## Biaxial strain in the (001) plane needed for a target volume per atom in AlBN2 (P-4m2)

The question is which biaxial strain in the (001) plane brings the volume per atom of AlBN2 (P-4m2) to 7.71 Å³, within 0.02 Å³. It is answered with LDA in CP2K. Values are available at -3.6, -2.4, -1.2 and 0 %. Other settings have no entries.

First run: at 0 %, 7.84 Å³.

The value so far is too high. Since stretching a crystal usually gives it more volume, the next run uses -1.2 %. It gives 7.71 Å³.

The target is met within the tolerance. The search ends after two runs.